Target: a formation energy of 0.3208 eV/atom, within 0.0800 eV/atom. The candidates are 11 crystals that contain molybdenum. Their formation energy is calculated one by one with AM05 in SIESTA.

Each candidate already has a calculated mean nearest-neighbour distance. The values are as follows.

```
candidate,structure,mean nearest-neighbour distance (Å)
Re2MoO9,P-3m1,1.8716
TaMoC2,P4/mmm,2.1927
Ti2MoN3,Immm,2.0904
Pt4RuMoSi6,Pm,2.4371
Nb5Mo3,R32,2.6362
WMo3N4,P6_3mc,2.1370
NbMoCN,P3m1,2.1906
TiRuWMoO8,Pm,1.9297
AgMo,Cmmm,2.6364
NbMo2,CdI2 type,2.6747
W2MoN3,P3m1,1.9826
```

Earlier results cover crystals that contain molybdenum. In them, a higher formation energy usually accompanies a larger mean nearest-neighbour distance. That trend guides which candidate comes next.

1. The opening candidate is Nb5Mo3, with a result of 0.1099 eV/atom.
2. The result is below the target. So a crystal with a larger mean nearest-neighbour distance comes next: NbMo2, at 2.6747 Å. It yields 0.3187 eV/atom.

The match is found. The search ends here, after two runs.